**Identification of a crystal with a given formation energy among crystals of space group P4/mmm**

This section searches 13 crystals of space group P4/mmm for a formation energy of -0.9085 eV/atom within 0.1000 eV/atom, calculating one candidate at a time with PBE in CP2K. The following table lists the candidates together with the mean atomic mass of each, already known.

```
candidate   mean atomic mass (u)
RbRu2BiO6                   59.3
GaTlSeS                     96.3
ZrNbO4                      41.4
Cs2LiInI6                  114.9
SrCaSn2O6                   46.1
Al5Ni4Pt                    56.5
ZrTi2PbS6                   58.7
Sr3Zr2HfO9                  51.2
Zr2NiPd                     86.9
Re6SiGeC2                  124.2
Ti4Ag3Ir                    88.4
KCu4Se3                     66.3
Sr2ZrPbO6                   57.0
```

For crystals of space group P4/mmm, previous calculations indicate that the formation energy is mostly higher where the mean atomic mass is higher. The candidates are selected on this basis. The first calculation, for Zr2NiPd, yields a formation energy of -0.4656 eV/atom. The value lies above the target. Choosing a lower mean atomic mass, the next candidate is KCu4Se3 at 66.3 u, giving -0.3477 eV/atom. The rule of thumb fails for KCu4Se3, whose result moved away from the target. Factors other than the mean atomic mass evidently contribute, and further candidates are examined. Since the value is too high, the search moves to a lower mean atomic mass and takes Sr3Zr2HfO9 (51.2 u), which yields -3.3148 eV/atom. A straight line through the last two results places the target at a mean atomic mass of about 63.4 u. Of the remaining candidates, RbRu2BiO6 comes nearest (59.3 u), and it gives -0.9660 eV/atom. This is the crystal that was looked for, and the search stops here.